To find the pressure giving Li2AuSn (F-43m) a change in volume per atom of -2.995 % (tolerance 0.300 %), a series of SCAN calculations was carried out in VASP. Results can only be obtained for 1.5, 3, 4.5 and 6 GPa.

A first run at 3 GPa yields -3.674 %.

The result falls short of the target, and a second point is needed to see which way to go. At 1.5 GPa the value is -1.950 %. The search stops here with no setting inside the tolerance. Between the neighbouring settings 1.5 GPa and 3 GPa the result passes -2.995 %, and a straight line through the two results reaches it at roughly 2.4 GPa. The closest actual result is that of 3 GPa, -3.674 %.